Among 10 films that contain selenium, one with an electron affinity of 4.0 eV is sought, within 0.1 eV. The candidates are calculated one by one with PBE in CP2K. Geometries were taken from a PBEsol relaxation done beforehand.

The following values of the band gap were calculated earlier. There is one per candidate.

| candidate | crystal structure | film | band gap (eV) |
|---|---|---|---|
| MnHgSeS(11-20) | P3m1 | 8.3 Å | 0.379 |
| Ge4TeSeS2(010) | Cm | 4.0 Å | 1.029 |
| Pb2TeSe(110) | Pmc2_1 | 12.7 Å | 0.702 |
| HgSe(10-10) | P3_121 | 9.8 Å | 1.020 |
| HfSe2(001) | P2_1/c | 16.2 Å | 0.900 |
| Hg2SeS(010) | Cm | 8.5 Å | 0.945 |
| BaTiAg2Se4(010) | I222 | 11.2 Å | 0.704 |
| MgZn2Te2Se(010) | Imm2 | 4.3 Å | 1.827 |
| Pb4SeS3(11-20) | R-3m | 4.2 Å | 1.677 |
| Pb3Te2Se(10-10) | P-3m1 | 7.7 Å | 0.565 |

Among films that contain selenium, a larger band gap usually goes with a smaller electron affinity. The search uses this to pick the next candidate. The search starts with MnHgSeS(11-20). The result is 4.6 eV. This is too high. So a crystal with a larger band gap is next: HfSe2(001), with 0.900 eV. It gives 4.4 eV. The result is above the target. The next candidate should have a larger band gap. That is Ge4TeSeS2(010), at 1.029 eV, which gives 4.0 eV. This crystal reaches 4.0 eV within the tolerance. The search stops here.